We need the biaxial strain in the (100) plane that brings the maximum zone-centre phonon frequency without LO shift of TaCo2Rh (P4/mmm) to 249.97 cm⁻¹, within 0.70 cm⁻¹. Runs are made with PET-OMat-S in UPET. The calculations cover -0.75, 0, +0.75 and +1.5 %. No other settings are available.

First run, at 0 %: 245.84 cm⁻¹. Below target. We try -0.75 % to learn which way to move. It gives 250.08 cm⁻¹.

This falls within the tolerance, and the search is done. Between the runs, the interpolated setting for 249.97 cm⁻¹ is about -0.731 %.